At which share of Br replaced by Cl does Cs2SnPbBr6 (P4/mmm) have a formation energy of -1.482 eV/atom? A deviation of up to 0.007 eV/atom is accepted. The search uses PET-OMAD-S calculations run in UPET. Calculations can be performed at 0, 16.7, 50, 83.3 and 100 % and at no other setting.

The first run is made at 0 %. It gives -1.364 eV/atom.

The first run used a setting at one end of the range. Its result was too high. Only settings on one side now remain. The next run uses 16.7 %. It gives -1.388 eV/atom.

A straight line through the last two runs reaches the target at about 82 %. The nearest available setting is 83.3 %. It gives -1.486 eV/atom.

This matches the target of -1.482 eV/atom closely enough. The search ends.